This section looks for the thickness of a film with (11-20) faces at which the work function of SrLa (WC type) comes to 1.43 eV (to within 0.01 eV). The calculations use optB88-vdW in SIESTA. All structures had first been relaxed with PBEsol, and the calculations were then done on them. A run may be requested at 5.8, 7.7, 9.6 and 11.6 Å, but not at any other setting.

At 5.8 Å, the starting point, the result is 1.63 eV. With the first setting already at the limit of the range and its result too high, every remaining candidate lies on one side. Next in line is 7.7 Å, with a result of 1.50 eV.

The last step went the right way but not far enough, so the next run is at 9.6 Å, further on. It gives 1.48 eV. That was a move in the right direction, though not a large enough one. Going further, to 11.6 Å, gives 1.43 eV. That is close enough to the target to count, and the search ends here.